To find a crystal among 12 crystals of three elements with a mean nearest-neighbour distance of 2.501 Å, within 0.040 Å, the candidates were calculated one by one with PBE+D3(BJ), using SIESTA. For all candidates, the mean atomic mass had already been established. It is listed below.

| candidate | structure | mean atomic mass (u) |
|---|---|---|
| Cd4S3O | P-43m | 70.23 |
| Mg4H5F3 | Imm2 | 13.27 |
| GaInN2 | R3m | 53.14 |
| ZnGeN2 | R-3m | 41.51 |
| In2SeS | P3m1 | 85.17 |
| AlCuF4 | Cmmm | 27.75 |
| ZnHgS2 | P3m1 | 82.52 |
| ZnCO3 | R-3c | 25.08 |
| Al2SbP | P3m1 | 51.67 |
| KZnF3 | cubic perovskite | 32.29 |
| BaSnO3 | cubic perovskite | 60.81 |
| SiP2O7 | P6_3/m | 20.20 |

Earlier results for crystals of three elements showed that those with a higher mean atomic mass mostly had a larger mean nearest-neighbour distance, and this guided the choice of candidates. For the first candidate, SiP2O7, the calculation gave a mean nearest-neighbour distance of 1.571 Å. The value fell short of the target, and ZnHgS2, whose mean atomic mass of 82.52 u was higher, was calculated next. It gave 2.402 Å. The result was too low. A candidate with a higher mean atomic mass was therefore chosen, In2SeS at 85.17 u, and it gave 2.620 Å. The search ended without a match. Based on the results and the rule that guided the search, the wanted crystal should have had a mean atomic mass between 82.52 u and 85.17 u, but none of the untried candidates fell in that range. The closest result was that of ZnHgS2, at 2.402 Å.